This entry tracks the search for the biaxial strain in the (001) plane that brings the strain normal to the plane of GaInAsP (Pmm2) to -0.921 %, within 0.100 %, using TPSS calculations in VASP. We only have calculations at -1, -0.5, +0.5 and +1 %, so those are the settings to choose from.

A first calculation at +0.5 % comes out at -0.473 %.

So far the result is too high. We know that a crystal that is stretched in a plane usually gets thinner across it, so the search moves to +1 %. That run gives -0.953 %.

That counts as a match for the target, and the search ends here after two runs.

An interpolation between the runs puts the exact value of -0.921 % at about +0.967 %.